Which of 9 point defects in crystals that contain indium has a change in volume per atom of 0.8 %, within 0.1 %? We calculate the change in volume per atom for one candidate at a time, using PBE+D3(BJ) in GPAW 26.7.0. For every candidate, the distance to the site's neighbours is already known from earlier calculations. Here they are.

```
candidate,crystal structure,defect,mean distance to neighbours (Å)
Ga2In2TeSe3,P3m1,"Cl-doped, cell of 32 atoms",2.7181
In2SeS,P-6m2,6.25% Zn,2.4475
GaInTe2,P-6m2,"Cd-doped, cell of 32 atoms",2.7845
In4TeSe2S,P3m1,"Pb-doped, cell of 32 atoms",2.8783
Ga2In6Se5S3,Pm,20% Br,2.8125
GaInTeSe,R3m,25% Br,2.7803
Ga2In2SeS3,P3m1,"Hg-doped, +1.5% biaxial strain in the (0001) plane, cell of 32 atoms",2.7080
Ga6In2Te3Se5,P3m1,16.7% Sn,2.9337
GaIn3Te2Se2,P3m1,"As-doped, cell of 32 atoms",2.4789
```

We can make use of earlier results for point defects in crystals that contain indium. In those, the distance to the site's neighbours and the change in volume per atom mostly rise together, so a larger distance to the site's neighbours points to a larger change in volume per atom. First in line is In2SeS with 6.25% Zn. The calculated change in volume per atom is -2.0 %. We are below the target, so the next crystal should have a larger distance to the site's neighbours. Cl-doped Ga2In2TeSe3 fits, with 2.7181 Å, and gives 0.3 %. A linear estimate from the last two results points to a distance to the site's neighbours of about 2.7769 Å. Among the remaining crystals, GaInTeSe with 25% Br is closest at 2.7803 Å, and it yields 3.1 %. In all, three runs were made, and none produced the crystal we were after. The rule that steered the search, read together with these results, places the wanted distance to the site's neighbours between 2.7181 Å and 2.7803 Å. No untried candidate has a value there. The closest was Cl-doped Ga2In2TeSe3, at 0.3 %.